Identification of a crystal with a prescribed formation energy among crystals of space group Cmmm

Which of 13 crystals of space group Cmmm has a formation energy of -1.3038 eV/atom, within 0.1000 eV/atom, is examined here with LDA in CP2K 2026.2, the formation energy being calculated for one candidate at a time. For each candidate, the mean nearest-neighbour distance obtained in earlier calculations is given in the table below.

\begin{tabular}{lr}
\hline
candidate & mean nearest-neighbour distance (Å) \\
\hline
GaIn2 & 3.0789 \\
ZnAl & 2.5854 \\
TiGeO4 & 1.8905 \\
Rb2Sn2BrCl5 & 2.8643 \\
AlGe & 2.7960 \\
ZrMo3N4 & 2.1354 \\
TiSiO4 & 1.8102 \\
Al4Sb3P & 2.7747 \\
Cd2SnPbS4 & 2.7644 \\
ZrTi2N & 2.0878 \\
ZrGeO4 & 1.9223 \\
TiSnO4 & 1.9606 \\
GeSnO4 & 1.9053 \\
\hline
\end{tabular}

For crystals of space group Cmmm, it is known from earlier results that the formation energy is mostly higher where the mean nearest-neighbour distance is larger. This relation served as a guide in the search.

Calculation of GeSnO4 as the first candidate yields -1.8832 eV/atom.

To raise the result, a crystal with a larger mean nearest-neighbour distance is selected: ZrMo3N4 (2.1354 Å). Its calculation yields -0.9275 eV/atom.

Linear estimation based on the previous two results points to a mean nearest-neighbour distance of about 2.0448 Å. Accordingly, ZrTi2N, with 2.0878 Å, is calculated next, giving -1.2740 eV/atom.

The target of -1.3038 eV/atom is reached within the tolerance, and the search was completed after three runs with this crystal.